### Locating a target formation energy among crystals that contain tantalum

Suppose we need a crystal with a formation energy of −0.34 eV/atom, within 0.04 eV/atom, from a set of 9 crystals that contain tantalum. Calculations with r2SCAN in GPAW are done for one candidate after another.

The following table gives the volume per atom of the candidates, as found in earlier calculations.

| candidate | volume per atom (Å³) |
|---|---|
| TaRu3 (Cu3Au type) | 14.58 |
| Ti2TaN3 (R32) | 10.10 |
| TaNb3Bi2As2 (Pmm2) | 20.29 |
| TaCu (CsCl type) | 14.95 |
| TaNbB2 (P4/mmm) | 12.14 |
| Ti3Ta2Ru5 (P2/m) | 15.00 |
| TaCd2SbAs4 (Pmm2) | 28.19 |
| TaNbP2 (Imm2) | 15.88 |
| Ta2WSi6 (C222) | 14.12 |

Since earlier results for crystals that contain tantalum show that a larger volume per atom mostly goes with a higher formation energy, this trend serves as a guide in the search.

We begin with TaCu, which gives 0.19 eV/atom.

The result is too high. Following the rule of thumb, we pick Ti2TaN3, which has a smaller volume per atom of 10.10 Å³, and obtain −1.46 eV/atom.

The last two results, taken along a straight line, point to a volume per atom of about 13.39 Å³. Among those left, Ta2WSi6 with 14.12 Å³ is nearest, and it gives −0.37 eV/atom.

It matches the target of −0.34 eV/atom, and the search stops with this crystal.